**Finding a crystal with a chosen longitudinal speed of sound among crystals of space group Cm**

We want a crystal with a longitudinal speed of sound of 2.5 km/s, give or take 0.2 km/s, from a set of 12 crystals of space group Cm. Each candidate gets its own PET-MAD-S 1.6 calculation in UPET. The table below gives the mean atomic mass of each candidate, which is known beforehand.

```
candidate,mean atomic mass (u)
Zn2AlAgSeS3,55.1
B6AsP5,24.6
Si7Pb9,128.8
ScAl3In4N8,43.6
Al3Ga3SbAs3P2,58.2
VGaSb4Se10,87.3
Ga2BiN3,65.1
Ti2RuWO8,42.4
In4AsP3,78.4
Y2GaIn3N6,56.3
YSc3InN5,40.9
Al5In2Sb4AsP2,70.6
```

We can use a trend seen before in crystals of space group Cm: a higher mean atomic mass mostly comes with a lower longitudinal speed of sound. It points to the next candidate.

For Al5In2Sb4AsP2, the first candidate, the calculation gives 4.7 km/s. The result is too high. We move to VGaSb4Se10, whose mean atomic mass is higher at 87.3 u, and get 2.5 km/s. That fits the target of 2.5 km/s. The crystal is found after two runs.